Which of 11 crystals that contain nitrogen has a band gap of 1.71 eV, within 0.20 eV? The band gap is calculated for one candidate at a time, with G0W0@PBEsol in VASP. The crystal structures were relaxed beforehand with another method, PBEsol.

The candidates and their known mean atomic masses are listed below.

<table>
<tr><th>candidate</th><th>structure</th><th>mean atomic mass (u)</th></tr>
<tr><td>AlGaB2N4</td><td>Cm</td><td>22</td></tr>
<tr><td>Sc2AlInN4</td><td>P4/mmm</td><td>36</td></tr>
<tr><td>ZrHfW2N4O4</td><td>P1</td><td>63</td></tr>
<tr><td>InBN2</td><td>R3m</td><td>38</td></tr>
<tr><td>MgMoN2</td><td>P6_3/mmc</td><td>37</td></tr>
<tr><td>AlBN2</td><td>P-4m2</td><td>16</td></tr>
<tr><td>MgGeN2</td><td>R3m</td><td>31</td></tr>
<tr><td>ScAl2B3N6</td><td>P31m</td><td>18</td></tr>
<tr><td>ScInN2</td><td>P-3m1</td><td>47</td></tr>
<tr><td>SiGeN2O</td><td>P2_1</td><td>29</td></tr>
<tr><td>Zr2N2O</td><td>I4/mmm</td><td>45</td></tr>
</table>

We choose candidates using a trend in earlier results for crystals that contain nitrogen. In these, the band gap is mostly smaller when the mean atomic mass is higher.

1. We start with ZrHfW2N4O4, which gives 1.45 eV.
2. Since the value is too low, we move to a lower mean atomic mass. The candidate is ScInN2 (47 u), which gives 1.63 eV.

The result is close enough to the target of 1.71 eV. This crystal is the answer, found after two runs.